Finding the share of Cu replaced by Ag that gives GaCu6Sn (P-6m2) the lattice parameter c I want

To find the share of Cu replaced by Ag at which GaCu6Sn (P-6m2) has a lattice parameter c of 4.24 Å (within 0.02 Å), I ran a series of r2SCAN calculations with the unnamed code. Keep in mind that the available settings are limited to 0, 33.3, 66.7, 83.3 and 100 %.

A first calculation at 66.7 % comes out at 4.53 Å. That is too high, and since a single run does not show which way to go, a second run was made at 33.3 %, giving 4.28 Å. Continuing in the same direction to 0 %, since the previous step did not go far enough, gives 4.23 Å. The result is within the tolerance, which ends the search after three runs. An interpolation between the calculated points places exactly 4.24 Å at about 6.7 %.